Searching crystals that contain tantalum for a wanted Debye temperature

We look for a Debye temperature of 335.05 K, within 10.00 K, among 12 crystals that contain tantalum. The Debye temperature is calculated with PET-OMat-S in UPET, one candidate at a time.

First, the volume per atom of every candidate. Earlier calculations give these values:

```
candidate,structure,volume per atom (Å³)
TaNb2VN4,R3m,10.563
TaNbP8,P4/mmm,17.006
Ta2NbCrP4,Pmm2,15.188
TaNb7C2N2,Pm,14.096
Zr2HfTaNb2N6,P3m1,11.454
TaCoSn,half-Heusler,17.670
TiTaSi2,R-3m,16.769
TaNi6Si3Ge3,P-6m2,12.729
Ta2Ag,CdI2 type,18.190
Ta2NbSi6,C222,14.727
TaCu3Se4,I-42m,22.310
TaMoN,P3m1,12.993
```

Earlier results for crystals that contain tantalum link the two properties the opposite way: a larger volume per atom mostly comes with a lower Debye temperature. This holds for crystals that contain tantalum, and we use it to guide the choice.

1. Our first calculation is for TaNbP8. It gives 444.26 K.
2. Too high. The next candidate should have a larger volume per atom. We choose TaCu3Se4, whose volume per atom is 22.310 Å³, and get 193.82 K.
3. The linear estimate from the last two results is a volume per atom of about 19.319 Å³. Ta2Ag, at 18.190 Å³, is the nearest one left. Its result is 207.02 K.
4. The result is too low. We move to a smaller volume per atom and take TaCoSn (17.670 Å³). It gives 338.27 K.

The search is over after four runs: this crystal is the one we were looking for.